The mean nearest-neighbour distance of Zn2TeS (P-4m2) is to be brought to 2.4558 Å, within 0.0007 Å, by choice of the biaxial strain in the (110) plane. Runs at several settings are calculated with Stillinger-Weber in LAMMPS. No settings other than -2.25, -1.5, -0.75 and 0 % are accessible for the runs.

A first run at -2.25 % gives 2.4421 Å.

Because stretching a crystal usually moves its atoms apart, a value that is too low indicates on which side the next setting should lie. The setting -0.75 % was taken and yielded 2.4510 Å.

The linear estimate from the last two runs is about +0.06 %. At 0 %, the closest setting available, 2.4556 Å is obtained.

The result lies close enough to the target, and no further runs are needed. In total, three runs were made.